# Setting the volume per atom of LaNi5 (P6/mmm) by variation of pressure

The question addressed was at what pressure the volume per atom of LaNi5 (P6/mmm) would be 13.35 Å³, with a tolerance of 0.06 Å³. It was answered by a series of PBEsol calculations in VASP 6.6.1. No settings other than 0, 4, 8 and 16 GPa could be used for the runs.

Starting at 0 GPa, the calculation gave a value of 13.66 Å³. The current value was too high, and because pressure lowers the volume per atom, the search turned to the side this implied. At 4 GPa the result was 13.32 Å³. This value satisfied the tolerance set for the target, and the search finished after two runs in total. From interpolation between the results, the value of 13.35 Å³ itself would be obtained at roughly 3.65 GPa.